Which of 9 crystals that contain lutetium has a minimum direct gap of 0.9 eV, within 0.1 eV? We calculate the minimum direct gap for one candidate at a time, with PBE in FLEUR. We did not relax the structures again. They had been relaxed with LDA before.

For each candidate we already know the mean atomic mass:

```
candidate   structure  mean atomic mass (u)
NaLuS2           R-3m                 65.52
LuYO3            P3m1                 62.37
LuZn3As2P       P-6m2                 78.85
Lu2AlGaO6        C2/m                 54.26
Li2LuCl5         I4/m                 45.76
LaLuScAlO6         R3                 48.18
LuNbO4          P-4m2                 55.31
La2LuAlO6         R-3                 57.58
LuGaO3            R3c                 58.54
```

We choose the next candidate with a rule from earlier results. For crystals that contain lutetium, the minimum direct gap is mostly smaller when the mean atomic mass is higher.

First we calculate Lu2AlGaO6. Its minimum direct gap is 4.0 eV. The result is too high. A crystal with a higher mean atomic mass should help. We choose LuZn3As2P, at 78.85 u, and get 0.9 eV. This is the crystal we want. It took two runs to find it.